Matching a desired effective hole mass within crystals of four elements

Using VASP at the r2SCAN+rVV10 level, we calculate the effective hole mass of 11 crystals of four elements one at a time until a value of 0.63 mₑ, within 0.05 mₑ, is found. Earlier calculations provide the band gap for every candidate, as summarised in the following table.

| candidate | band gap (eV) |
|---|---|
| Mo4Te5Se2S (Cm) | 0.52 |
| MgCd2Pb3O6 (Imm2) | 0.58 |
| Sc2TeSeS (Cm) | 0.49 |
| MgCdPb2O4 (I4mm) | 0.56 |
| ScGeBi3S7 (P3m1) | 1.16 |
| GeSnTeS (R3m) | 0.46 |
| Na2TaNbO6 (C2) | 4.32 |
| ScTaSn2O6 (Pmm2) | 1.87 |
| Y6ScAlN8 (P2/m) | 0.57 |
| GeBi2Sb2Se7 (P3m1) | 0.40 |
| Ge8Te3Se4S (Pm) | 0.80 |

Earlier results for crystals of four elements indicate that those with a larger band gap mostly also have a larger effective hole mass, and this trend guides the choice of candidates.

The initial calculation, for MgCd2Pb3O6, returns an effective hole mass of 1.03 mₑ. As this exceeds the target, a crystal with a smaller band gap is chosen next: GeSnTeS, with 0.46 eV, which gives 0.13 mₑ. Since the result lies below the target, the next candidate should have a larger band gap. The choice is Y6ScAlN8 (0.57 eV), giving 0.40 mₑ. The search concludes without identifying a suitable crystal. The data gathered so far, together with the search criterion, place the required band gap in the range 0.57 eV to 0.58 eV, yet no candidate still awaiting calculation lies in this range. The nearest value, 0.40 mₑ, belongs to Y6ScAlN8.